**Search among crystals that contain hafnium by mean nearest-neighbour distance**

Sought is the one among 10 crystals that contain hafnium whose mean nearest-neighbour distance equals 2.67 Å within 0.02 Å. Each candidate is calculated in turn with PET-OMat-S+D3(BJ) using UPET 0.3.1.

The following table lists the known mean atomic mass of every candidate.

\begin{tabular}{lr}
\hline
candidate & mean atomic mass (u) \\
\hline
HfSO (P2\_13) & 75.52 \\
Hf3Si3N8 (Imm2) & 52.27 \\
Zr3HfSe7S (P3m1) & 86.42 \\
Zr2HfSeS5 (P3m1) & 66.69 \\
HfSnSe2S2 (Pm) & 86.54 \\
Hf3Si3P8 (C2) & 61.97 \\
HfTiCl8 (P2) & 51.00 \\
ZrHf3SeS7 (Cm) & 77.51 \\
ZrHfSnSe6 (P312) & 95.81 \\
ZrHfSe2S2 (Cm) & 81.96 \\
\hline
\end{tabular}

Guiding the choice is a trend seen in earlier results for crystals that contain hafnium: a higher mean atomic mass mostly goes with a larger mean nearest-neighbour distance.

Starting with Hf3Si3N8, the calculation gives 1.81 Å.

The next candidate, ZrHfSnSe6, has a higher mean atomic mass (95.81 u), as the last result was too low. It gives 2.69 Å.

This is the crystal that was looked for, and the search ends here.